## Choice of thickness of a film with (110) faces for a target ionisation energy of GaAs (zinc blende)

The ionisation energy of GaAs (zinc blende) should reach 5.249 eV, within 0.003 eV. The thickness of a film with (110) faces needed for this is found by r2SCAN calculations in GPAW. Before the calculations, each structure was relaxed with PBEsol. Only the settings 4, 6, 8 and 10 Å are accessible to the calculations.

The first run, at 8 Å, gives 5.242 eV. This lies below the target. To find the direction, a second run is made at 6 Å, which gives 5.249 eV. This lies within the tolerance, and the search is complete.